Finding the pressure at which Mg2ZnCdO4 (P4/mmm) reaches a target lattice parameter c

Calculations with PBE in CP2K 2026.2 are used to locate the pressure at which Mg2ZnCdO4 (P4/mmm) has a lattice parameter c of 4.422 Å, within 0.005 Å. Calculations are available only at 0, 3, 6 and 12 GPa.

At 3 GPa, the starting point, the value is 4.452 Å. So far the value is too high. It is known that pressure usually shortens the lattice parameters. The next run accordingly used 12 GPa and obtained 4.373 Å. A linear estimate from the last two runs places the target near 6.4 GPa. The closest setting that can be used is 6 GPa, and it yields 4.423 Å. The value falls within the tolerance, which ends the search after three runs.